The target is a band gap of 0.412 eV for GaInN2 (R-3m), with a tolerance of 0.009 eV. The setting varied is the strain along [0001] under uniaxial stress. Each run uses optB88-vdW in SIESTA 5.4.2. Before these calculations, all structures had been relaxed with PBEsol. Only the settings 0, +1, +2 and +3 % were available for the runs.

We begin at +3 %. The result is 0.247 eV. Since the first setting lies at one end of the range, a result that is too low leaves only one side open. The search moves to +2 %. This run gives 0.322 eV.

Fitting a straight line to the last two runs points to about +0.8 %. We take +1 % as the nearest option. The result is 0.393 eV. The direction was right, but the step was too small. A run at 0 % goes further and yields 0.418 eV. This value meets the target of 0.412 eV within the tolerance. The search is complete.